### Data on ScAlO3 (R3c): minimum direct gap versus biaxial strain in the (0001) plane

Calculations with PBE in VASP 6.6.1 were used to determine at which biaxial strain in the (0001) plane the minimum direct gap of ScAlO3 (R3c) comes to 4.705 eV, within 0.020 eV. Runs are available at 0, +1, +2 and +3 % and at no other settings, which means the setting in question can only be one of these.

Starting at 0 %, the calculation gives 4.757 eV.

With the first run placed at an extreme setting and its result too high, the remaining choices all lay on one side of it. The search therefore continued with +1 %, and the result there was 4.691 eV. This lies within the tolerance, so the search ends here after two runs.